**Ta3NbO10 (Pmm2): the strain along [001] under uniaxial stress that gives a chosen density**

Search over strain along [001] under uniaxial stress for Ta3NbO10 (Pmm2). Target density: 7.40 g/cm³ within 0.01 g/cm³. Each run is a PBE calculation in VASP 6.6.1. Calculations can be done for 0, +1.5, +3 and +4.5 % and for no other settings.

Starting point: +1.5 %. Result: 7.37 g/cm³. The result is too low. From physics, stretching a crystal usually lowers its density. That points to 0 % as the next setting. 0 % gives 7.40 g/cm³. This is close enough. The search is complete after two runs.